Locating a crystal of specified maximum gap near the Fermi level among point defects in crystals that contain sulfur

This entry seeks a crystal with a maximum gap near the Fermi level of 0.339 eV, within 0.030 eV, among 16 point defects in crystals that contain sulfur. Each candidate is calculated in turn with PBE+D3(BJ), using the unnamed code.

The following table gives, for each candidate, the distance to the site's neighbours as found in earlier calculations.

| candidate | crystal structure | defect | mean distance to neighbours (Å) |
|---|---|---|---|
| BiSb3Te3S3 | R3m | Ge-doped, cell of 30 atoms | 2.6388 |
| W4Te3S5 | Cm | Ta-doped, cell of 24 atoms | 2.5023 |
| Al2Ga2Se3S | P3m1 | P-doped, cell of 48 atoms | 2.3083 |
| In4TeSe2S | P3m1 | Br-doped, cell of 32 atoms | 2.8552 |
| In4Te2SeS | P3m1 | Sb-doped, cell of 32 atoms | 2.7897 |
| WMo3Se3S5 | Cm | Re-doped, cell of 24 atoms | 2.4578 |
| PtSnS4 | P-3m1 | 11.1% In, +2% biaxial strain in the (0001) plane | 2.6190 |
| Sb2TeSeS | P2/m | Pb-doped, cell of 40 atoms | 3.0798 |
| WMoSe2S2 | P-6m2 | Bi-doped, cell of 24 atoms | 2.8539 |
| W2Se3S | Cm | 8.33% Nb | 2.5479 |
| Hf2Sn2Se3S5 | Cm | As-doped, cell of 24 atoms | 2.6685 |
| MoS2 | P6_3/mmc | W-doped, +0.75% biaxial strain in the (0001) plane, cell of 24 atoms | 2.4055 |
| ZrSn2SeS5 | P3m1 | 2.86% As | 2.6765 |
| W2SeS3 | P-3m1 | As-doped, cell of 36 atoms | 2.5397 |
| SnS2 | CdI2 type | Al-doped, cell of 27 atoms | 2.4591 |
| W4Se5S3 | Cm | As-doped, cell of 24 atoms | 2.5485 |

Earlier results for point defects in crystals that contain sulfur show that those with a larger distance to the site's neighbours mostly have a smaller maximum gap near the Fermi level. This guides the choice of candidate. The search begins with Br-doped In4TeSe2S, which gives 0.209 eV. With the result below the target, Sb-doped In4Te2SeS follows, having a distance to the site's neighbours of 2.7897 Å, which is smaller. Its result is 0.235 eV. From the last two results, a linear estimate suggests a distance to the site's neighbours of about 2.5277 Å. The remaining candidate nearest to this is As-doped W2SeS3 (2.5397 Å), giving 0.648 eV. A linear estimate from the last two results places the target near a distance to the site's neighbours of 2.7267 Å. The closest remaining candidate is ZrSn2SeS5 with 2.86% As, at 2.6765 Å, which yields 0.326 eV. As the value meets the target of 0.339 eV within the tolerance, the search ends with this crystal.